The task is to find the strain along [110] under uniaxial stress at which ScInN2 (P4/mmm) has a band gap of 1.18 eV, to within 0.01 eV. The calculations use G0W0@PBE in VASP. Structure relaxation was done separately, with PBEsol, before these runs. The calculations can be set up for the following settings and no others: -3, -2, -1 and 0 %.

Starting at -3 % gives 1.25 eV. The first result, taken at an end of the range, was too high. This leaves only one direction open. Running with -2 % gives 1.22 eV.

The linear estimate from the last two runs is about -0.7 %. We use the closest setting, -1 %, and get 1.18 eV. This meets the target of 1.18 eV within the tolerance, and the search stops.